### A search among crystals of space group P-4m2 for a given elastic constant C11

One of 15 crystals of space group P-4m2 with an elastic constant C11 of 70.3 GPa, within a tolerance of 8.0 GPa, is sought. The candidates are calculated in turn with PET-MAD-S 1.6, using UPET. Earlier calculations provide the volume per atom for every candidate. These values are collected in the following table.

```
candidate	volume per atom (Å³)
Si3Sn	23.5
SiGeSn2	28.2
TiSiC2	11.7
ZnPbP2	24.0
TiSiGe2	23.2
KYCdN2	22.6
HfSnS4	21.8
GeSn3	32.3
Zn6Te5S	26.9
Co2BrN	13.9
CdPbSe2	34.1
Cu2NF	11.5
HfSnC2	16.0
BeHgS2	19.5
AlIn5As6	27.4
```

In earlier results for crystals of space group P-4m2, the elastic constant C11 mostly falls as the volume per atom rises, a larger volume per atom going with a lower elastic constant C11. This trend guides the selection.

1. As the first candidate, AlIn5As6 is taken. Its elastic constant C11 comes out as 98.5 GPa.
2. To lower the result, a crystal with a larger volume per atom is required, and GeSn3, with 32.3 Å³, is selected. It gives 75.0 GPa.

This crystal is therefore the one that was sought, and the search ends.